The minimum direct gap of Zr2HfO6 (P-3m1) is to be brought to 3.733 eV, within 0.007 eV, by choice of the pressure. Runs at several settings are calculated with PBE in the unnamed plane-wave code. Runs can be performed at the following settings only: 0, 2.5, 5, 7.5 and 10 GPa.

First, 5 GPa is tried. This gives 3.752 eV. This lies above the target. To see which way to go, a second run is made at 10 GPa, which gives 3.814 eV. A straight line through the last two runs reaches the target at about 3.5 GPa. The nearest available setting, 2.5 GPa, gives 3.719 eV. No available setting gives a result within the tolerance. The target of 3.733 eV lies between the results for the neighbouring settings 2.5 GPa and 5 GPa, but neither result is close enough. The closest is 2.5 GPa, with 3.719 eV. A straight line between the two results reaches 3.733 eV at about 3.6 GPa.

All runs described above are listed in the table below, in the order in which they were carried out.

```
pressure (GPa)	minimum direct gap (eV)
5	3.752
10	3.814
2.5	3.719
```